### Determination of the share of Zn replaced by Cd at which ZnS (zinc blende) attains a specified Grüneisen parameter

Calculations with PBEsol, carried out in VASP 6.6.1, were used to determine the share of Zn replaced by Cd at which the Grüneisen parameter of ZnS (zinc blende) equals 0.553 within 0.020. Calculations are available only at the following settings: 0, 25, 50, 75 and 100 %.

The search begins at 25 %, where the result is 0.733. The value is too high, and a single point does not indicate the direction of change. A second run at 0 % gives 0.825. A straight line through the last two runs reaches the target at about 74 %. The nearest available setting is 75 %, which gives 0.560. As the result falls within the tolerance, the search is complete.